Among 11 crystals of three elements, we look for a volume per atom of 6.73 Å³. A deviation of up to 0.80 Å³ is accepted. Candidates are calculated one by one with PET-MAD-S 1.6, using UPET. The mean atomic mass is already known for each candidate. The table lists it.

```
candidate           mean atomic mass (u)
PdPtTe4 (P2_1/c)                     135
LiGa2Ge (Heusler)                     55
Mg2PBr (P3m1)                         40
ZrMo2N3 (P6_3/mmc)                    54
B6AsN5 (Cm)                           17
LiAlTe2 (I-42d)                       72
ZrAlCu (Imma)                         61
AlBP2 (P-4m2)                         25
AlGa4P5 (R3m)                         46
YGa5N6 (P3m1)                         43
Sn2TeS (Pm)                           99
```

Earlier results for crystals of three elements show that a higher mean atomic mass mostly goes with a larger volume per atom. This guides the choice.

We calculate LiGa2Ge first. It gives 17.63 Å³. Since the result is too high, we choose a crystal with a lower mean atomic mass. This is B6AsN5, at 17 u. Its result is 7.05 Å³. So this is the crystal we were looking for.